Problem: at which biaxial strain in the (001) plane does the mean nearest-neighbour distance of KBaZrNbO6 (F-43m) reach 2.211 Å, to within 0.001 Å? We answer this with SevenNet-0 calculations in SevenNet. Keep in mind that calculations are available only at -0.8, 0, +0.8 and +1.6 %, so the answer has to be one of these settings.

We start at +1.6 % and obtain 2.231 Å. So far the result is too high. Recall that stretching a crystal usually moves its atoms apart. Following that, we try 0 % next and obtain 2.223 Å. Since the last step helped but did not reach the target, we push on to −0.8 % and get 2.211 Å. The target is met within the tolerance, and the search is complete.